A crystal with a chosen Debye temperature among crystals of three elements

Candidates from a set of 16 crystals of three elements are calculated one at a time with PET-MAD-S 1.6 in UPET, until one shows a Debye temperature of 1388.91 K within 30.00 K. The table below lists the volume per atom of each candidate from earlier calculations.

\begin{tabular}{lr}
\hline
candidate & volume per atom (Å³) \\
\hline
NaAgAs (P6\_3/mmc) & 19.074 \\
MgHg4S5 (I-4m2) & 25.410 \\
Mo2SiP (P-6m2) & 14.576 \\
TaSiC2 (R-3m) & 9.846 \\
TiTa5C6 (C2/m) & 10.945 \\
AlB2N3 (I-4m2) & 7.267 \\
Sc5InN6 (Cmmm) & 11.515 \\
HfTa4C5 (C2/m) & 11.327 \\
Al2CS (R-3m) & 11.932 \\
BaHfZn2 (P4/mmm) & 23.692 \\
Si4GeC5 (I-4m2) & 10.656 \\
CaWO4 (I4\_1/amd) & 15.079 \\
KSn3P3 (Pnma) & 29.267 \\
GaBiN2 (R-3m) & 12.779 \\
Ga5Sb3P2 (R3m) & 25.339 \\
ZrHfN2 (P6\_3/mmc) & 11.928 \\
\hline
\end{tabular}

Among crystals of three elements, a larger volume per atom mostly goes with a lower Debye temperature in earlier results. We use this trend to choose the next candidate.

Starting with CaWO4, we find a Debye temperature of 323.76 K.

Being below the target, this points to a crystal with a smaller volume per atom, and AlB2N3, at 7.267 Å³, yields 1384.44 K.

This crystal is the one sought, and the search ends.